The question here concerns InBAsP (P3m1): what biaxial strain in the (10-10) plane brings its volume per atom to 18.17 Å³, give or take 0.04 Å³? Calculations with LDA, carried out in GPAW 26.7.0, provide the answer. The calculations, however, can only be carried out at -1.6, -0.8, 0, +0.8 and +1.6 %, and at no other settings.

We begin at +1.6 %, where the calculation yields 18.92 Å³. The result up to this point is too high. It is known that stretching a crystal usually gives it more volume, so the setting has to be shifted accordingly, and with +0.8 % the calculation gives 18.72 Å³.

A linear estimate from the last two runs places the target at roughly -1.40 %, so the next run is at the nearest available setting, -1.6 %. It gives 18.16 Å³. This meets the target of 18.17 Å³ within the tolerance, and so the search is finished.